**Matching a required formation energy across crystals that contain gallium**

The aim was to find, among 12 crystals that contain gallium, a crystal whose formation energy equals -1.240 eV/atom to within 0.070 eV/atom. Each candidate was calculated in turn using PBEsol in Quantum ESPRESSO.

The volume per atom of each candidate, as obtained in earlier calculations, appears in the table below.

| candidate | volume per atom (Å³) |
|---|---|
| ScAl2Ga3N6 (P-4m2) | 11.52 |
| Ga2Cd4AgAuO8 (C2) | 14.79 |
| GaIn2P3 (I-4m2) | 23.48 |
| Sr3Ga (Fm-3m) | 35.87 |
| NbGaPb2O6 (P4/mmm) | 12.52 |
| Y2Sc2GaInN6 (C2) | 12.28 |
| AlGa2SbAs2 (I-4m2) | 24.59 |
| Sc7GaN8 (Pmm2) | 13.83 |
| YAlGaBiO6 (R3) | 10.99 |
| YScGa4N6 (Cm) | 12.68 |
| Y2GaN3 (I4/mmm) | 13.07 |
| Ga4PN3 (Amm2) | 13.39 |

The selection relied on a trend seen in earlier results for crystals that contain gallium, in which a larger volume per atom usually accompanies a higher formation energy.

The search started with YAlGaBiO6, yielding -2.458 eV/atom. With the result below the target, the search moved to GaIn2P3, whose volume per atom is larger at 23.48 Å³, and obtained -0.252 eV/atom. To lower the value, a candidate with a smaller volume per atom was selected. Ga4PN3, with 13.39 Å³, gave -0.333 eV/atom. With the result above the target, the search moved to Y2Sc2GaInN6, whose volume per atom is smaller at 12.28 Å³, and obtained -1.261 eV/atom. This crystal thus satisfies the target of -1.240 eV/atom and concludes the search.